The study searches 8 crystals that contain tin for one with a minimum direct gap of 1.11 eV, within 0.10 eV. We compute the minimum direct gap for one candidate after another, using MS2 in VASP 6.6.1. The structures come from a prior relaxation with r2SCAN+rVV10.

For every candidate, we know the mean atomic mass in advance, as the table shows.

| candidate | structure | mean atomic mass (u) |
|---|---|---|
| Sr2GeSnF8 | P4mm | 43 |
| SnSeS | Pm | 77 |
| NbSn2BiO6 | R3 | 64 |
| Ca2GeSnF8 | P4mm | 35 |
| Sn4TeSe2S | Pm | 99 |
| SnSe | Pnma | 99 |
| GeSnPb2F8 | P4mm | 63 |
| GeSnSeS | P2_1/m | 76 |

The choice follows a trend in earlier results for crystals that contain tin: a higher mean atomic mass usually comes with a smaller minimum direct gap. The search starts with Sn4TeSe2S and yields 0.82 eV. Since the value lies below the target, we choose a lower mean atomic mass and calculate SnSeS (77 u), which gives 1.13 eV. This crystal meets 1.11 eV, and the search concludes.